Determination of the pressure at which TaPtGe (P4/nmm) attains a specified lattice parameter c

Calculations with PBE in Quantum ESPRESSO are carried out at several values of the pressure until the lattice parameter c of TaPtGe (P4/nmm) lies within 0.0008 Å of 6.6594 Å. Calculations are available at the following settings only: 0, 2, 4 and 6 GPa.

The first calculation, at 0 GPa, yields 6.6678 Å. The search has so far produced a value that is too high. Because pressure usually shortens the lattice parameters, it proceeds to 4 GPa, where the result is 6.6553 Å.

The straight line through the two most recent results meets the target at about 2.7 GPa. The nearest possible setting is 2 GPa, and it gives 6.6593 Å. That result lies within the tolerance, and the search is complete.